**Target band gap for Ca2C (antifluorite): search over volume per atom**

The aim is to find the volume per atom at which the band gap of Ca2C (antifluorite) reaches 0.33 eV, within 0.01 eV. This is determined by calculations with r2SCAN in the unnamed plane-wave code. Runs can be performed at 19.19, 19.803, 20.415, 21.028 and 21.64 Å³, and at no other setting.

Run 1 is made at 20.415 Å³ and gives 0.41 eV. The value is too high. One run does not indicate the direction, so a second run follows at 19.803 Å³, giving 0.38 eV. From a straight line through the two latest runs, the target lies at about 18.78 Å³. The nearest setting available is 19.19 Å³. It gives 0.34 eV. The deviation from the target is within the tolerance. The search therefore ends.

The table below lists all runs described above, in the order in which they were made.

```
volume per atom (Å³)  band gap (eV)
20.415                         0.41
19.803                         0.38
19.19                          0.34
```